### Which of the crystals that contain iridium reaches a wanted formation energy

I look among 11 crystals that contain iridium for one with a formation energy of -0.704 eV/atom within 0.060 eV/atom, calculating each candidate in turn with PBEsol in VASP. From earlier calculations, I already have the mean nearest-neighbour distance for every candidate:

| candidate | structure | mean nearest-neighbour distance (Å) |
|---|---|---|
| AgIr2W | P4/mmm | 2.708 |
| TiCoIrSi2 | Cmme | 2.367 |
| Co2Pt5IrSi8 | Cm | 2.340 |
| BaTiGaIr | F-43m | 2.902 |
| BaCaIrO4 | I4mm | 2.117 |
| NbRhIr2O8 | Imm2 | 1.966 |
| Al2Cd4AuIr | R3m | 2.699 |
| Co6Pd3Ir | Pm | 2.503 |
| IrRuO4 | P2_1/c | 1.974 |
| IrGe | Pnma | 2.482 |
| Ir4SiGe3 | Cm | 2.438 |

Earlier results for crystals that contain iridium show that those with a larger mean nearest-neighbour distance mostly have a higher formation energy. I used this to choose among the candidates.

My first calculation is for Ir4SiGe3 and gives -0.344 eV/atom.

The result is too high. I move to a smaller mean nearest-neighbour distance and try Co2Pt5IrSi8 (2.340 Å), which gives -0.747 eV/atom.

This crystal meets the target of -0.704 eV/atom, which ends the search.